**A target ionisation energy among films that contain silicon**

Which of 13 films that contain silicon has an ionisation energy of 5.33 eV, to within 0.20 eV? The ionisation energy is calculated with HSE06@PBE in GPAW, one candidate at a time. Before these calculations, each structure was relaxed using PBEsol.

Earlier calculations give the band gap of each candidate, as listed below.

```
candidate	crystal structure	film	band gap (eV)
Mg2Si3GeN6(110)	–	10 Å, Ge at the surface	3.173
GeSiC2(11-20)	R3m	4.7 Å, H-capped	3.782
Li2CdSiO4(100)	C2/m	4.8 Å	3.555
SrCaSi(010)	Pnma	9.8 Å	0.689
Si5Ge(11-20)	P3m1	5.8 Å, H-capped	2.155
ZrSiC2(11-20)	R3m	9.9 Å	1.505
Si3SnC4(11-20)	P3m1	8.0 Å	1.024
SiGeO4(001)	C2	6.3 Å	4.748
ZnSiN2(11-20)	R3m	7.6 Å	2.579
Mg2SiSnO6(100)	–	10 Å, Sn at the surface	4.177
Y2Si2O7(010)	P2_1/c	10.8 Å	5.900
Y2HfSiO7(010)	Cm	4.6 Å	4.720
Si2GeN4(010)	P2_1/m	6.0 Å	2.958
```

Earlier results for films that contain silicon show that those with a larger band gap mostly have a higher ionisation energy. This guides the choice here, though the rule is drawn from films that contain silicon only.

Mg2Si3GeN6(110) is calculated first and gives 6.04 eV. Since the value is too high, ZnSiN2(11-20) is chosen for its smaller band gap of 2.579 eV. Its result is 6.47 eV. The result for ZnSiN2(11-20) moved away from the target, against the rule of thumb. So band gap is not all that counts. The search continues. Since the value is too high, ZrSiC2(11-20) is chosen for its smaller band gap of 1.505 eV. Its result is 3.99 eV. Joining the last two points with a straight line gives a band gap near 2.085 eV. Si5Ge(11-20), with 2.155 eV, is nearest among the rest and gives 5.21 eV. This crystal is the one sought. The search is complete after four runs.